The target is a Fermi velocity of 2.327 ×10⁵ m/s for Ti (P6/mmm), within 0.010 ×10⁵ m/s. I varied the strain along [1-100] under uniaxial stress and calculated each setting with r2SCAN in the unnamed plane-wave code. I can only run it at -2.4, -1.2, 0, +1.2 and +2.4 %.

Starting at 0 %, I got 2.239 ×10⁵ m/s.

That is too low. One run doesn't show which way to go, so I made a second one at -1.2 %. It gives 2.282 ×10⁵ m/s.

Drawing a straight line through the last two points puts the target near -2.5 %. The nearest setting I can use is -2.4 %. It gives 2.326 ×10⁵ m/s.

This is close enough to 2.327 ×10⁵ m/s. The search ends after three runs.